The question addressed here is at which pressure the lattice parameter b of Ge2SiN4 (P2_1/m) reaches 3.005 Å, within 0.002 Å, and it is answered by PBEsol calculations in VASP. Calculations are available only at 0, 4, 8 and 12 GPa, so the answer can be given only in terms of these settings.

A first calculation at 0 GPa gives a value of 3.022 Å. The present value is too high. Given that pressure usually shortens the lattice parameters, the appropriate step is towards 8 GPa, and the run at that setting returned 2.989 Å.

A linear estimate from the two latest runs gives about 4.1 GPa for the target, and the nearest available setting, 4 GPa, produces 3.005 Å. This falls within the tolerance around the target of 3.005 Å, so the search closes after three runs.